For GaSb (wurtzite), the share of Ga replaced by Ge is to be found at which the lattice parameter a equals 4.3255 Å to within 0.0060 Å. The question is answered by calculations with PBEsol, using VASP 6.6.1. No settings other than 0, 5.56, 12.5 and 25 % were considered in the calculations.

The search is started at 0 %, where 4.3082 Å is obtained. The extreme setting used first gave too low a value. Consequently, only the settings on one side were left to be tried, and the run with 12.5 % followed, yielding 4.3403 Å.

A straight line through the last two runs reaches the target at about 6.7 %. The nearest available setting is 5.56 %, which gives 4.3360 Å. Between the neighbouring settings 0 % and 5.56 % the result passes through the target 4.3255 Å, but neither setting gives a value within the tolerance. A straight line through the two results meets the target at about 3.5 %. The closer setting is 5.56 %, with 4.3360 Å.